### Target lattice parameter a: a search over crystals with the cubic perovskite structure that contain oxygen

The aim is to find, among 14 crystals with the cubic perovskite structure that contain oxygen, one with a lattice parameter a of 3.9889 Å ± 0.0100 Å. Candidates are calculated one by one with r2SCAN in GPAW. The candidates and their known mean atomic mass are listed here.

\begin{tabular}{lr}
\hline
candidate & mean atomic mass (u) \\
\hline
HfGeO3 & 59.8 \\
CaTiO3 & 27.2 \\
BaPbO3 & 78.5 \\
LaAgO3 & 59.0 \\
LaAuO3 & 76.8 \\
TiZnO3 & 32.2 \\
CdTiO3 & 41.7 \\
KTaO3 & 53.6 \\
LaMnO3 & 48.4 \\
BaSnO3 & 60.8 \\
BaGeO3 & 51.6 \\
LaAlO3 & 42.8 \\
PbZrO3 & 69.3 \\
TaAgO3 & 67.4 \\
\hline
\end{tabular}

For crystals with the cubic perovskite structure that contain oxygen, a higher mean atomic mass mostly goes with a larger lattice parameter a. The choice of candidate follows this. LaAuO3 is calculated first. The lattice parameter a is 4.1492 Å. Too high. Next is HfGeO3, whose mean atomic mass is lower at 59.8 u. The result is 4.0813 Å. A linear estimate from the last two results gives a mean atomic mass of about 36.7 u. The closest remaining candidate is TiZnO3 (32.2 u), which gives 3.8095 Å. A straight line through the last two results puts the target at a mean atomic mass of about 50.4 u. Of those left, BaGeO3 is nearest, with 51.6 u. It gives 3.9273 Å. This is too low. A crystal with a higher mean atomic mass is next: LaAgO3, with 59.0 u. It gives 4.0639 Å. Drawing a straight line through the last two results gives a mean atomic mass near 54.9 u. Next is KTaO3, with 53.6 u. It gives 3.9900 Å. This is the crystal sought. The search ends after six runs.